Goal: find the biaxial strain in the (001) plane at which the band gap of ZnCdGe4O10 (Amm2) reaches 1.006 eV, within 0.010 eV. We run PBEsol calculations in VASP. We can run the calculations only at -2.4, -1.6, -0.8 and 0 %.

Starting point 0 %. Result: 0.957 eV. The first run uses a setting at the edge of the range and falls short. With settings left on one side only, the search moves to -1.6 %, which yields 1.079 eV. The linear estimate from the last two runs points to -0.64 %. We run at -0.8 %, the closest setting we have, and get 1.012 eV. The result falls within the tolerance, and the search ends.